The biaxial strain in the (0001) plane at which the mean nearest-neighbour distance of SiGe (wurtzite) reaches 2.4217 Å, within 0.0010 Å, is sought by calculations with r2SCAN in VASP 6.6.1. Only the settings 0, +1.2, +2.4 and +3.6 % are available for runs.

A value of 2.3957 Å results from the initial run at 0 %.
Because stretching a crystal usually moves its atoms apart, and the value so far is too low, the search was moved to +2.4 %. A value of 2.4217 Å was found.
With this, 2.4217 Å is reached within the tolerance, and no further setting is tried.